## Lattice parameter c of LaInPd2 (P6_3/mmc) as a function of pressure

We search for the pressure that brings the lattice parameter c of LaInPd2 (P6_3/mmc) to 9.2896 Å ± 0.0200 Å, using PET-OMat-S in UPET. The accessible settings are limited to 0, 2, 4 and 8 GPa.

At 2 GPa, the first calculation yields 9.2522 Å.

The current value is too low. It is known that pressure usually shortens the lattice parameters. Accordingly, 0 GPa comes next and yields 9.3298 Å. The search ends without a match. The results at 0 GPa and 2 GPa, which are neighbours among the available settings, bracket 9.2896 Å, yet both fall outside the tolerance. 2 GPa comes closest, at 9.2522 Å. Linear interpolation puts the target near 1.0 GPa.